Which of 9 crystals that contain aluminium has an effective hole mass of 0.171 mₑ, within 0.010 mₑ? The candidates are calculated one by one with PBEsol in GPAW. The minimum direct gap of each candidate is known from earlier calculations and is listed below.

| candidate | structure | minimum direct gap (eV) |
|---|---|---|
| Al4AsP3 | Amm2 | 1.31 |
| ScAlGaN3 | P3m1 | 2.04 |
| Al2CuAgSe4 | I-4 | 0.90 |
| AlGaHgSe4 | I-4 | 1.35 |
| Al4Cu4Se7S | Imm2 | 0.71 |
| Sc5Al3N8 | P3m1 | 1.87 |
| Al5As3P2 | Cm | 1.71 |
| Ga3AlAs4 | Amm2 | 0.63 |
| Al6SbAs5 | P3m1 | 0.77 |

Within crystals that contain aluminium, earlier results show a larger effective hole mass mostly accompanying a larger minimum direct gap, which guides the selection.

For Al2CuAgSe4, the first candidate, the calculated effective hole mass is 0.342 mₑ. As the value exceeds the target, the next candidate is chosen with a smaller minimum direct gap. This is Ga3AlAs4 (0.63 eV), which yields 0.101 mₑ. A straight line through the last two results puts the target at a minimum direct gap of about 0.71 eV. Of those left, Al4Cu4Se7S comes nearest (0.71 eV), and it gives 0.323 mₑ. After three runs, no crystal satisfying the criterion has been found. The results obtained and the rule that directed the search indicate a minimum direct gap in the range from 0.63 eV to 0.71 eV for the wanted crystal. No candidate that has not yet been tried lies in this range. The nearest value recorded is 0.101 mₑ, for Ga3AlAs4.